Target: a minimum direct gap of 1.7 eV, within 0.1 eV. Candidates: 12 crystals of four elements. Method: optB86b-vdW in VASP, one crystal per run.

Earlier calculations give the following values of formation energy for the candidates:

```
candidate   structure  formation energy (eV/atom)
Mg2Zn3SeS4        R3m                       −1.09
Y2Sc5GaN8        C222                       −1.77
WMoTe2S2         P3m1                       −0.51
K4CdAsP           R3m                       −0.41
WMoSe2S2        P-6m2                       −0.79
Ba2HfGeO6      P4/mmm                       −3.04
Al4TeSeS2        P3m1                       −0.73
Al6SbAs3P2       P3m1                       −0.45
GaIn2AsP2        P3m1                       −0.24
Ga4Te2SeS        P3m1                       −0.44
Ge4TeSeS2          Pm                       −0.28
Sc3Ga3WO12         R3                       −2.76
```

For crystals of four elements, previous results indicate that the minimum direct gap mostly falls as the formation energy rises: a higher formation energy tends to mean a smaller minimum direct gap. The choice of candidate follows this trend. The first candidate is Al4TeSeS2, and its minimum direct gap comes out at 1.1 eV. Too low. We move to a crystal with a lower formation energy, namely Mg2Zn3SeS4 (−1.09 eV/atom), which gives 1.8 eV. This crystal meets the target of 1.7 eV within the tolerance, so it is the one we were looking for, found after two runs.